At what biaxial strain in the (001) plane does BaSrTiSnO6 (F-43m) reach a volume per atom of 11.929 Å³, within 0.050 Å³? Calculations with LDA in the unnamed code can answer that, as follows. Of all the settings one might want, only -4.5, -3, -1.5 and 0 % can actually be computed.

The first calculation is at 0 % and yields 12.548 Å³. Here it helps to recall that stretching a crystal usually gives it more volume. The value is currently too high, so the next run uses -1.5 % and gives 12.296 Å³.

The linear estimate from the last two runs is about -3.7 %. The nearest setting I can use is -3 %, and it gives 12.051 Å³. The result moved toward the target but did not reach it. A run further along, at -4.5 %, gives 11.816 Å³. No setting hits the target. The target of 11.929 Å³ lies between the results for -4.5 % and -3 %, which are neighbouring settings, but neither result is within tolerance. The closest is -4.5 %, with 11.816 Å³. A straight line between the two results reaches the target at about -3.8 %.